What biaxial strain in the (0001) plane gives W2Mo2Se5S3 (P3m1) the band gap we want?

At which biaxial strain in the (0001) plane does the band gap of W2Mo2Se5S3 (P3m1) reach 0.352 eV, give or take 0.010 eV? Calculations with PBE+D3(BJ) in VASP 6.6.1 can answer that. The possible settings are -1.6, -0.8, 0, +0.8 and +1.6 %. Runs at other values are not an option.

We start at 0 % and get 0.531 eV. It is too high so far, but one run alone cannot tell us which way to move. A second run at +0.8 % gives 0.488 eV. The value is heading toward the target but falls short, so we push on to +1.6 %, which gives 0.346 eV. That is close enough, and the search ends.